Calculations with PBEsol, done in Quantum ESPRESSO, are used to find the biaxial strain in the (001) plane at which the strain normal to the plane of Mn2AsP (Pmn2_1) comes to -1.10 %, within a tolerance of 0.20 %. For reference, the available settings are -3, -1.5, +1.5 and +3 %, and no others.

The search starts at -1.5 %, with a result of 1.17 %. It is known that a crystal that is stretched in a plane usually gets thinner across it. With the current value too high, the next setting to try is +1.5 %, which yields -1.12 %. This lies within the tolerance, so the search ends after two runs.